On the pressure required for a given density of CsBiF4 (R-3m)

The aim is to find the pressure at which the density of CsBiF4 (R-3m) equals 5.72 g/cm³, within a tolerance of 0.03 g/cm³. The calculations use CHGNet 0.3.0 in the chgnet package. The set of settings at which calculations were possible is limited to 0, 1.5, 3 and 6 GPa.

The first calculation, at 6 GPa, gives 6.33 g/cm³.

Given that the present result is too high, and given that pressure raises the density, the appropriate next setting is 3 GPa. It gives 6.05 g/cm³.

The last two results, joined by a straight line, indicate a setting of about -0.5 GPa. The next run uses the closest available value, 0 GPa, and gives 5.73 g/cm³.

The target is thus reached within the tolerance, and the search ends here.